### Finding the strain along [001] under uniaxial stress that gives In2Co (Fddd) a chosen transverse strain

The aim is to find the strain along [001] under uniaxial stress giving In2Co (Fddd) a transverse strain of 0.16 %, accurate to 0.03 %. Each run is a HISS calculation in the unnamed code. The set of possible runs is fixed: -1.5, -0.75, +0.75 and +1.5 %.

At +1.5 %, the first value obtained is −0.31 %. The current value is too low. It is known that a crystal that is stretched in one direction usually shrinks across it, so +0.75 % is the sensible next step. The run at +0.75 % gives −0.16 %. A straight line through the last two runs reaches the target at about −0.85 %. The nearest available setting is −0.75 %, which gives 0.17 %. That is close enough to the target of 0.16 %, and the search stops after three runs.